## Searching crystals that contain magnesium for a target effective hole mass

Here the question is which of 11 crystals that contain magnesium gives an effective hole mass of 0.60 mₑ. A deviation of 0.07 mₑ is allowed. The effective hole mass is calculated candidate by candidate, using LDA in VASP.

Each candidate's band gap comes from an earlier calculation. The table gathers these values.

```
candidate    structure  band gap (eV)
MgZn2Se3          Imm2           1.63
MgCdHgTe3         Imm2           0.61
Mg2HgSeS2           Cm           1.51
MgS           P4_2/mnm           3.29
MgGeN2          Pna2_1           2.97
Mg6ZnS7          I-4m2           2.99
Mg2ZrSnS2O4       I4/m           1.64
Mg6Te4SeS           P3           1.92
MgZn2CdO4         P3m1           0.57
Mg2CdHg2Te5      I-4m2           0.52
MgZnSn2O6           R3           2.07
```

Earlier results for crystals that contain magnesium show a trend. Those with a larger band gap mostly have a larger effective hole mass. This guides the choice. The search begins with Mg6ZnS7. The effective hole mass is 0.90 mₑ. This lies above the target. A smaller band gap should help. MgGeN2 is taken next, with a band gap of 2.97 eV. The result is 0.59 mₑ. That is close enough to 0.60 mₑ. So this crystal is the answer. It took two runs.